### Among crystals that contain magnesium, one crystal with the wanted volume per atom

Which of 14 crystals that contain magnesium has a volume per atom of 9.481 Å³, within 0.800 Å³? The volume per atom is calculated with PBEsol in VASP, one candidate at a time.

For each candidate, the mean atomic mass is available in advance, as shown here.

```
candidate	mean atomic mass (u)
MgHgW2O8 (P2)	60.0
MgBe2B2O6 (Pnnm)	14.5
Mg3TeSe2 (P-3m1)	59.7
BaMg4Si3 (P4/mmm)	39.9
Mg3Zn5Te8 (Pm)	88.8
MgPb7S8 (P2/m)	108.2
MgGeN2 (P-6m2)	31.2
Mg2CdSe2S (Imm2)	58.5
MgHgSbBr (R3m)	106.6
Mg2GeSnO6 (Pm)	33.6
Mg3Zn4Se4S3 (Imm2)	53.3
Mg2ZnCd3O6 (P2/m)	45.6
Mg2ZrSnO6 (I4/m)	35.5
Mg4Zn3O7 (Cm)	29.0
```

Previous results for crystals that contain magnesium reveal that the mean atomic mass and the volume per atom tend to rise together, those with a higher mean atomic mass mostly having a larger volume per atom. This helps to narrow the search.

The first calculation, for MgPb7S8, yields 24.719 Å³.

The last result lies above the target, which points to a crystal with a lower mean atomic mass. Mg2CdSe2S, at 58.5 u, produces 25.598 Å³.

Contrary to expectation, Mg2CdSe2S lies further from the target. The mean atomic mass alone does not decide the outcome, and the search goes on. With the value above the target, MgBe2B2O6 is chosen for its lower mean atomic mass of 14.5 u. Its result is 7.590 Å³.

A linear estimate from the last two results gives a mean atomic mass of about 19.1 u. Mg4Zn3O7 is nearest among those left. Its mean atomic mass is 29.0 u, and it gives 9.515 Å³.

At 9.515 Å³, the value for Mg4Zn3O7 satisfies the requirement, after four runs in all.